## Selection among crystals of space group P-43m that contain phosphorus by shear modulus

The task is to find, among 10 crystals of space group P-43m that contain phosphorus, one with a shear modulus of 43.60 GPa ± 2.00 GPa. The candidates are calculated one after another with LDA in CP2K 2026.2. Earlier calculations give the following values of formation energy for the candidates.

```
candidate  formation energy (eV/atom)
In4Sb3P                       -0.1078
Ga3InP4                       -0.3552
Ga4P3N                        -0.3658
B4P3N                         -0.4226
Ga4As3P                       -0.3504
Al4AsP3                       -0.5986
In4SbP3                       -0.1525
Al4P3N                        -0.7394
Al4As3P                       -0.5301
Al4PN3                        -1.2006
```

For crystals of space group P-43m that contain phosphorus, earlier results suggest that a higher formation energy usually comes with a lower shear modulus, so the choice follows that trend.

First, Al4P3N is calculated, with a shear modulus of 59.22 GPa.

The last value is too high. Choosing a higher formation energy leads to Al4As3P, with a formation energy of -0.5301 eV/atom, which gives 44.37 GPa.

This crystal is the one sought, and the search ends.